The question here is which of 17 crystals of 5 elements has a band gap of 4.3 eV, within 0.2 eV, where the band gap is calculated with PBE in VASP one candidate at a time.

For each candidate, the formation energy is known from earlier work, and the table below summarises it.

```
candidate,formation energy (eV/atom)
Hf2Sn2Te3Se4S (P1),-0.510
CsRb3Pd2Bi2As2 (Amm2),-0.443
CaLi2MgP2O8 (P-3),-2.622
Ti4Ni4PtSiGe2 (Pm),-0.663
ZrSi4Sn3S2O14 (Pm),-2.007
TiAl2GaSb2As2 (Pmm2),-0.170
Lu3ScAl2Ga2O12 (R3),-2.991
Cr2FeCoMo2B4 (P2/m),-0.397
Al3GaSbAs2P (Amm2),-0.375
NbVW2Si4Ge4 (Pmmm),-0.210
KSrNbWO6 (F-43m),-2.520
Zn6Be4Te6Se3S (Pm),-0.489
ZrSiGePbO8 (P2),-1.978
Al3Ga2Sb2As2P (Cm),-0.302
Ti2Si2SN4O (Cm),-1.367
BaTiSnPbO6 (Imm2),-2.242
BaTiSnPbO6 (F-43m),-2.251
```

Since earlier results for crystals of 5 elements show that those with a higher formation energy mostly have a smaller band gap, we let the formation energy guide which candidate comes next. Starting with ZrSi4Sn3S2O14, the band gap is 1.1 eV. Below target. A candidate with a lower formation energy is taken: Lu3ScAl2Ga2O12, formation energy = -2.991 eV/atom, giving 4.2 eV. This is the crystal we were looking for, so the search ends here, after two runs.